Fermi velocity of Y2C (R-3m) as a function of strain along [0001] under uniaxial stress

Goal: find the strain along [0001] under uniaxial stress at which the Fermi velocity of Y2C (R-3m) equals 2.232 ×10⁵ m/s to within 0.010 ×10⁵ m/s. Method: LDA calculations in Elk. All structures had first been relaxed with PBEsol. The properties were then calculated with another method. Runs can be done at -3, -1.5, 0, +1.5 and +3 %, and at no other setting.

The first setting tried is 0 %, which gives 2.299 ×10⁵ m/s. The value is above the target. With only one run we cannot tell which way to move, so we try -3 %. The result is 2.152 ×10⁵ m/s. A linear estimate from the last two runs puts the target near -1.4 %. We use the closest available setting, -1.5 %. It gives 2.225 ×10⁵ m/s. This is within the tolerance, so the search ends.